Task: find the pressure at which the volume per atom of VWO5 (I4mm) reaches 17.47 Å³, within 0.09 Å³. Calculations use MACE-MPA-0 in MACE 0.3.16. The calculations cover 0, 3, 6 and 12 GPa. No other settings are available.

The first run is at 3 GPa. It gives 17.00 Å³. It is known that pressure lowers the volume per atom. The value is too low, so 0 GPa is the next setting. It gives 17.46 Å³. That meets the target of 17.47 Å³ within the tolerance. No further runs are needed.